Here I looked for the pressure that gives ZrNbRu2Si2 (Pm) a lattice parameter a of 6.501 Å, allowing a deviation of 0.004 Å. All runs used PET-OMAD-S in UPET 0.3.1. Since the calculations can only be done at 0, 2, 4, 6 and 8 GPa, the question really comes down to which of these settings gets closest.

A first run at 0 GPa gives 6.524 Å. The current result is too high, and pressure usually shortens the lattice parameters. Putting those two together, the next setting to try was 4 GPa. It gave 6.484 Å. If the value changed linearly, the target would be reached near 2.3 GPa. So the next run is at 2 GPa, the nearest setting available, giving 6.504 Å. This is close enough to the target of 6.501 Å, and the search ends after three runs.